### Biaxial strain in the (11-20) plane as a handle on the in-plane stress of Ga3AsPN (P3m1)

We look for the biaxial strain in the (11-20) plane at which Ga3AsPN (P3m1) has an in-plane stress of 2.02 GPa, within 0.40 GPa, using PET-OMat-S in UPET. The set of possible settings is limited to -2.4, -1.2, +1.2 and +2.4 %.

The search begins with a run at -2.4 %, which gives -4.36 GPa.

So far the result is too low, and more stretching needs more tensile stress. That points to +1.2 % as the next setting. It gives 1.87 GPa.

That is within the tolerance, which ends the search after two runs.